This workflow searches 14 crystals that contain tin for a band gap of 0.80 eV, accepting results within 0.20 eV. Each candidate is calculated in turn with HSE03 in the unnamed code. Structural relaxation was carried out separately, using PBEsol, before the properties were calculated.

For all candidates, the mean atomic mass is available in advance:

```
candidate     structure  mean atomic mass (u)
Na8Ti3SnO12          C2                  26.6
SiSn3O8            C2/m                  42.7
SiGe2Sn      I2_12_12_1                  73.0
Zr2SnPbO6        P4/mmm                  60.4
CaSn3Se2S2       P4/mmm                  77.3
Sn4TeSeS6           R3m                  72.8
Ca2TiSnO6        P4/mmm                  34.3
SnPb3Se4          Pm-3m                 132.0
HfSnO4            F-43m                  60.2
CaSn3Se4          Pm-3m                  89.0
SrSnSe3        P6_3/mmc                  88.6
SrSnTe3        P6_3/mmc                 117.8
SiGe2SnO8           P-1                  35.0
SrTi2SnO6        P4/mmm                  39.8
```

For crystals that contain tin, earlier calculations indicate that a smaller band gap mostly accompanies a higher mean atomic mass. The candidates are ranked accordingly.

The calculation for Na8Ti3SnO12, the first candidate, yields a band gap of 4.42 eV. Too high. The next choice is SrSnSe3, whose mean atomic mass of 88.6 u is higher, and it yields 0.00 eV. Drawing a straight line through the two most recent results points to a mean atomic mass near 77.4 u. We therefore try CaSn3Se2S2 (77.3 u) and obtain 0.00 eV. As the value falls short of the target, a crystal with a lower mean atomic mass is chosen next. This is Zr2SnPbO6, at 60.4 u, and the result is 2.82 eV. From the last two results, a linear estimate places the target at about 72.5 u in mean atomic mass. Among those left, Sn4TeSeS6 is nearest, with 72.8 u, and returns 0.69 eV. The value is close enough to 0.80 eV, so this is the crystal required.